### Finding the biaxial strain in the (001) plane that gives ZrHfO4 (P-4m2) a chosen strain normal to the plane

Using Quantum ESPRESSO with AM05, runs at several values of the biaxial strain in the (001) plane are made until the strain normal to the plane of ZrHfO4 (P-4m2) is within 0.070 % of -0.582 %. Runs are available only at the following settings: -2, -1, +1 and +2 %.

The search starts at -1 %, which gives 0.428 %.

So far the result is too high. It is known that a crystal that is stretched in a plane usually gets thinner across it, which points the search toward +1 %. That run gives -0.378 %.

The direction was right, but the step was too small. At +2 %, further along, the result is -0.709 %.

Between +1 % and +2 % there is no available setting, and neither of them comes within the tolerance of the target. The target, -0.582 %, still lies between their two results. The closer of the pair is +2 %, at -0.709 %, and a straight-line estimate places the target at about +1.6 %.